### ZrWC2 (Pmm2): strain along [001] under uniaxial stress for a specified volume per atom

For ZrWC2 (Pmm2), the strain along [001] under uniaxial stress giving a volume per atom of 11.747 Å³, within 0.010 Å³, is located through PBE calculations in VASP 6.6.1. The available settings are limited to -3, -2, -1 and 0 %. No other values can be run.

A first calculation at 0 % yields 11.943 Å³. Stretching a crystal usually gives it more volume. As the value is too high, -2 % is the next setting to try. It gives 11.809 Å³. A straight line through the last two runs reaches the target near -2.9 %. The nearest available setting, -3 %, gives 11.745 Å³. The result lies within the tolerance, and no further runs are needed.